# Looking through crystals that contain aluminium for the right Debye temperature

The question was which of these 12 crystals that contain aluminium reaches a Debye temperature of 479.7 K, give or take 20.0 K. I worked through them one by one with PBEsol in VASP.

From earlier calculations, the volume per atom of each candidate is already known:

```json
[
  {"candidate": "VAlFe2", "structure": "Heusler", "volume per atom (Å³)": 11.21},
  {"candidate": "Al3GaO6", "structure": "R3", "volume per atom (Å³)": 8.84},
  {"candidate": "Al4PN3", "structure": "Cm", "volume per atom (Å³)": 12.60},
  {"candidate": "YScAlInN4", "structure": "P2/m", "volume per atom (Å³)": 11.56},
  {"candidate": "AlCo2Ir", "structure": "P4/mmm", "volume per atom (Å³)": 11.81},
  {"candidate": "AlGaIn2O6", "structure": "P-6m2", "volume per atom (Å³)": 11.26},
  {"candidate": "HfAlAu2", "structure": "Heusler", "volume per atom (Å³)": 17.42},
  {"candidate": "Ta2Al5Rh", "structure": "P4/mmm", "volume per atom (Å³)": 15.50},
  {"candidate": "Hf2AlCu", "structure": "P4/mmm", "volume per atom (Å³)": 17.12},
  {"candidate": "AlCl3", "structure": "R-3c", "volume per atom (Å³)": 19.95},
  {"candidate": "AlGaHgS4", "structure": "I-4", "volume per atom (Å³)": 22.13},
  {"candidate": "YAl2Ga2InN6", "structure": "C2", "volume per atom (Å³)": 12.62}
]
```

The choice was guided by earlier results on crystals that contain aluminium: those with a larger volume per atom mostly have a lower Debye temperature.

For HfAlAu2, my first calculation, I got 174.2 K. As the last result was too low, the search moved to a smaller volume per atom and took AlGaIn2O6 (11.26 Å³), giving 543.0 K. From a linear estimate based on the last two results, the target should be near a volume per atom of 12.32 Å³. The closest remaining candidate is Al4PN3, at 12.60 Å³, which gave 725.0 K. This didn't follow the rule: Al4PN3 took me further from the target. Evidently volume per atom doesn't decide everything, so I continued. Since the value is too high, the search moves to a larger volume per atom and takes Hf2AlCu (17.12 Å³), which yields 293.4 K. Following a straight line through the last two results, the target lies at a volume per atom of about 15.17 Å³. The nearest crystal left is Ta2Al5Rh (15.50 Å³), and its result was 416.8 K. Too low. Next I took YAl2Ga2InN6, whose volume per atom is smaller (12.62 Å³), and got 496.4 K. That makes this the crystal I was after, matching 479.7 K closely enough.